### How the pressure can be chosen to give GeO2 (rutile) a required density

Here the aim is to adjust the pressure until the density of GeO2 (rutile) comes within 0.008 g/cm³ of 5.952 g/cm³. Each run is a calculation with PBE in GPAW. In the present case, a calculation can be run at 0, 1.5, 3 and 6 GPa only.

To begin with, we try 0 GPa, and the result is 5.928 g/cm³.
The current value is too low. From physics we expect the following: pressure raises the density. Following this, we continue with 3 GPa and obtain 6.011 g/cm³.
A linear estimate from the last two runs places the target near 0.9 GPa. The closest setting we can use is 1.5 GPa, and there the result is 5.970 g/cm³.
At this stage we have tried the neighbouring settings 0 GPa and 1.5 GPa. The target of 5.952 g/cm³ lies between their results, but neither falls within the tolerance, so the search stops here. The nearest result belongs to 1.5 GPa and equals 5.970 g/cm³. A linear estimate places the target at roughly 0.9 GPa.